This record follows a search through 12 crystals of space group P1 for a formation energy of -2.831 eV/atom, within 0.090 eV/atom. Each candidate is calculated in turn with PBEsol, using the unnamed plane-wave code. The volume per atom of each candidate is known from earlier calculations and is listed below.

| candidate | volume per atom (Å³) |
|---|---|
| ScAlCu2SeS3 | 19.7 |
| Ge4Sn2TeSe5 | 24.2 |
| Ge2SnTe2Se | 26.7 |
| Y5In3O12 | 13.2 |
| In4B2As3P3 | 21.2 |
| HfSi4Ge3O16 | 16.5 |
| Li2AlInSeS3 | 21.7 |
| Ni4Bi3AsP4 | 16.9 |
| Si2GeSnO8 | 15.4 |
| Zn2Cd4Te5S | 30.1 |
| Al3Ga2InAs6 | 23.6 |
| GaIn5As2P4 | 25.3 |

We rely on a trend seen in earlier results for crystals of space group P1. Those with a larger volume per atom mostly have a higher formation energy. Starting with In4B2As3P3, we obtain -0.042 eV/atom. The value is too high, which points to a smaller volume per atom. The next choice, Si2GeSnO8 at 15.4 Å³, yields -2.167 eV/atom. A linear estimate from the last two results points to a volume per atom of about 13.6 Å³. The closest candidate left is Y5In3O12, at 13.2 Å³. It gives -2.842 eV/atom. This is the crystal we were looking for, and the search ends here.